The aim was to find the biaxial strain in the (001) plane at which the mean nearest-neighbour distance of Ni3Sn2Sb2 (Cm) came to 2.587 Å, within 0.002 Å. The runs used PET-OMat-S in UPET 0.3.1. Only a fixed set of settings was available for the simulations: -2.4, -1.6, -0.8 and 0 %.

The search began at -2.4 %, which gave 2.564 Å. The value so far was too low. Since stretching a crystal usually moves its atoms apart, the next run used -0.8 %, which gave 2.586 Å. This matched 2.587 Å closely enough, and the search was complete.